To find which of 14 crystals that contain germanium has a minimum direct gap of 1.0 eV within 0.1 eV, I calculated the candidates one by one using SIESTA 5.4.2 at the revPBE level. All structures had first been relaxed using PBEsol.

The search draws on the known mean atomic mass of each candidate, given in this table.

| candidate | structure | mean atomic mass (u) |
|---|---|---|
| Si2GeO6 | C222 | 25.0 |
| MgGeO3 | C2/m | 29.0 |
| TiSi4GeN8 | F-43m | 24.6 |
| Zr3GeO8 | Pmm2 | 39.5 |
| Si5GeN8 | Pm | 23.2 |
| ZrSi4GeN8 | F-43m | 27.7 |
| GeTe | R3m | 100.1 |
| Si3Ge3N8 | R-3m | 29.6 |
| CdGeP2 | I-42d | 61.7 |
| Si3Ge3N8 | Pm | 29.6 |
| Ti3GeO8 | Cm | 28.7 |
| ZrHfGe2O8 | I-4 | 45.2 |
| HfGe2N4 | R3m | 54.3 |
| SiGe3O8 | Cmmm | 31.2 |

Earlier results for crystals that contain germanium show that those with a higher mean atomic mass mostly have a smaller minimum direct gap, and I used this to guide the choice.

I began with SiGe3O8, which gave 2.2 eV.

As the result was above the target, the next candidate needed a higher mean atomic mass. HfGe2N4, with 54.3 u, gave 1.0 eV.

This crystal is the one that was sought, and the search ended after two runs.